## Locating a target electron affinity among films that contain carbon

Here the task is to find, among 13 films that contain carbon, a crystal with an electron affinity of 2.36 eV, within 0.07 eV. The electron affinity is calculated in VASP with HSE06, candidate by candidate. The structures entering these calculations are those obtained earlier by relaxation with PBEsol. Earlier calculations give the band gap of each candidate, as listed below.

| candidate | crystal structure | film | band gap (eV) |
|---|---|---|---|
| SnC(10-10) | wurtzite | 12.3 Å, H-capped | 2.63 |
| ZrSiC2(11-20) | R3m | 6.6 Å | 1.43 |
| Si3SnC4(11-20) | P3m1 | 6.4 Å | 1.66 |
| Al4C3(11-20) | R-3m | 5.0 Å | 0.89 |
| SiGe5C6(10-10) | P31m | 14.3 Å | 0.70 |
| CdSiCS(11-20) | P3m1 | 10.0 Å | 1.67 |
| CdCN2(110) | I-42d | 3.4 Å | 3.70 |
| MgSnCS(11-20) | R3m | 5.7 Å | 0.71 |
| VGaC2(11-20) | P6_3mc | 8.3 Å | 1.07 |
| TiSiC2(11-20) | R3m | 4.8 Å | 0.85 |
| TiC(110) | zinc blende | 10.0 Å | 0.93 |
| Ti2CO2(100) | I-4m2 | 9.8 Å | 0.88 |
| Al2CS(11-20) | R3m | 6.9 Å | 1.91 |

Among films that contain carbon, a larger band gap has mostly gone together with a smaller electron affinity in earlier results, and the choice of candidates follows this trend.

For Ti2CO2(100), the first candidate, the calculated electron affinity is 3.81 eV. Too high a result calls for a larger band gap. The choice falls on CdCN2(110), whose band gap is 3.70 eV, and it gives 2.42 eV. This crystal is therefore the one sought, and the search ends.